Our question is this: which biaxial strain in the (001) plane brings the longitudinal speed of sound of SiS2 (I-42d) to 4.724 km/s, to within 0.010 km/s? To find out, we run calculations with PBEsol in Quantum ESPRESSO. One practical point before we go on: calculations can be done only at -4.5, -3, -1.5 and 0 %.

We start at -1.5 % and get 4.782 km/s.

The result is too high, but a single run does not show which way to move. A second run at -3 % gives 4.850 km/s.

A linear estimate based on the last two runs points to about -0.2 %. At 0 %, the nearest available setting, the result is 4.727 km/s.

This falls within the tolerance, so the search is finished.